The task is to find the share of N replaced by Se at which MgSiN2 (Pna2_1) has a gap between filled and empty levels of 0.70 eV, to within 0.10 eV. Each run uses r2SCAN in the unnamed plane-wave code. Runs can only be done at 0, 3.12, 6.25 and 12.5 %. Nothing in between is available.

Starting at 3.12 %, the calculation returns 1.35 eV. This is too high, and a single run does not show which way to go. A second run at 0 % gives 4.76 eV. The value moved away from the target. Turning to the other side, at 6.25 %, gives 1.02 eV. The value moved toward the target without reaching it. Going further, to 12.5 %, gives 0.67 eV. The target of 0.70 eV is met within the tolerance, and the search finishes after four runs.

All runs from this section appear below in the order of calculation.

```
share replaced (%)	gap between filled and empty levels (eV)
3.12	1.35
0	4.76
6.25	1.02
12.5	0.67
```